**A search through crystals of three elements for a specific minimum direct gap**

We have 10 crystals of three elements and want the one whose minimum direct gap is 2.20 eV, give or take 0.10 eV. Each candidate is calculated separately with PBEsol+D3(BJ) in VASP 6.6.1.

Earlier calculations give the following formation energies for the candidates:

```
candidate  structure  formation energy (eV/atom)
Al4As3P         Pmm2                      −0.396
AlBP2          P-4m2                      −0.220
NaHS          P2_1/m                      −0.796
Zn5TeSe4       I-4m2                      −0.533
LiHO          P4/nmm                      −1.645
MgGeP2         I-42d                      −0.254
GaBP2          P-4m2                      −0.196
Al4As3P         Amm2                      −0.394
Cd5TeSe4       I-4m2                      −0.428
Mg2SbN3       Cmc2_1                      −0.560
```

A rule of thumb from earlier work on crystals of three elements: where the formation energy is higher, the minimum direct gap is mostly smaller. This guides the choice here.

I started with Cd5TeSe4, which gives 0.43 eV.

To bring the value up, the next candidate needs a lower formation energy. That is NaHS, with −0.796 eV/atom, which gives 3.35 eV.

Fitting a straight line to the last two results gives a formation energy of about −0.651 eV/atom. The remaining candidate closest to that is Mg2SbN3 (−0.560 eV/atom), and it comes out at 1.48 eV.

The search stops here with nothing found. Based on the runs so far and the rule used to pick candidates, the formation energy of the crystal we are looking for has to be between −0.796 eV/atom and −0.560 eV/atom. Of the candidates not yet tried, none lands inside that window. For reference, the best we saw was 1.48 eV for Mg2SbN3.